The aim is to identify, among 13 films that contain germanium, a crystal whose ionisation energy is 7.964 eV to within 0.200 eV. Candidates are calculated one after another with PBE using GPAW. Each candidate's mean nearest-neighbour distance has already been calculated. The values are given in the table below.

```
candidate         crystal structure                     film  mean nearest-neighbour distance (Å)
Ge5Te4S(010)                     Cm                    8.3 Å                                 2.69
Ba6SiGeI4(010)                 Fdd2                    3.6 Å                                 3.27
GeO2(001)                  P4_12_12                   11.0 Å                                 1.75
GeTe(11-20)                     R3m                    4.2 Å                                 2.80
Ge2SnPb(11-20)                 P3m1                    8.9 Å                                 2.70
CaGa2GeTe(11-20)             P6_3mc                    8.5 Å                                 2.69
Si3GeC2(110)                 C222_1                    9.1 Å                                 2.02
GeSnN2(010)                    Ima2                   11.7 Å                                 1.95
ZrGeSeO3(001)                     –  11 Å, Se at the surface                                 1.96
ZnGeO3(11-20)                   R-3                    7.6 Å                                 1.88
TiPtGe(110)            half-Heusler                    4.2 Å                                 2.48
Ge6P2N4O3(110)                    –    9 Å, P at the surface                                 1.86
Cs2GeF6(110)                  Fm-3m                   13.0 Å                                 2.13
```

The search draws on a tendency seen in earlier results for films that contain germanium, where those with a larger mean nearest-neighbour distance mostly have a lower ionisation energy.

1. CaGa2GeTe(11-20) is taken first. Its ionisation energy comes out as 4.004 eV.
2. Since the result is below target, GeO2(001) is chosen for its smaller mean nearest-neighbour distance of 1.75 Å. It gives 8.082 eV.

The search therefore ends with this crystal, having required two runs in total.